## A search through crystals that contain sulfur for a wanted value of maximum zone-centre phonon frequency without LO shift

We look for a crystal with a maximum zone-centre phonon frequency without LO shift of 721.1 cm⁻¹, give or take 20.0 cm⁻¹, among 11 crystals that contain sulfur. The calculations use PET-OMat-S in UPET and are done for one candidate at a time. We start from known values. The volume per atom of each candidate has been calculated before, and the table shows the results.

| candidate | volume per atom (Å³) |
|---|---|
| La2MgS4 (spinel) | 28.29 |
| Cu6HS2Cl (C2) | 14.37 |
| LiAg2PS4 (I-42m) | 21.64 |
| Ta2SN (Amm2) | 14.19 |
| ZnBeS2 (P6_3mc) | 17.30 |
| Cd2SeS (P4/mmm) | 22.31 |
| Hg5TeS4 (I-4m2) | 28.83 |
| Zn4Be4SeS7 (P3m1) | 17.72 |
| Hg4Te2SeS (P3m1) | 32.86 |
| Al2Se2S (Imm2) | 25.21 |
| BaLa3Sb3S (P-6m2) | 40.01 |

Among crystals that contain sulfur, a larger volume per atom mostly goes with a lower maximum zone-centre phonon frequency without LO shift, according to earlier results. This helps us choose the next candidate.

For the first candidate, Hg4Te2SeS, we obtain a maximum zone-centre phonon frequency without LO shift of 221.2 cm⁻¹. This is too low, so we turn to a crystal with a smaller volume per atom: Zn4Be4SeS7, with 17.72 Å³. It gives 599.9 cm⁻¹. Since the value is too low, we look for a smaller volume per atom. Cu6HS2Cl, at 14.37 Å³, gives 1224.7 cm⁻¹. Drawing a straight line through the last two points, we expect the target near a volume per atom of 17.07 Å³. The closest remaining candidate is ZnBeS2, at 17.30 Å³, which yields 613.6 cm⁻¹. The last step is to compare the remaining candidates with the range the search now calls for. By the search rule and the results so far, a volume per atom between 14.37 Å³ and 17.30 Å³ is needed to reach 721.1 cm⁻¹. None of the untried candidates has one. With four runs made in total, the search ends, and the closest result belongs to ZnBeS2, with 613.6 cm⁻¹.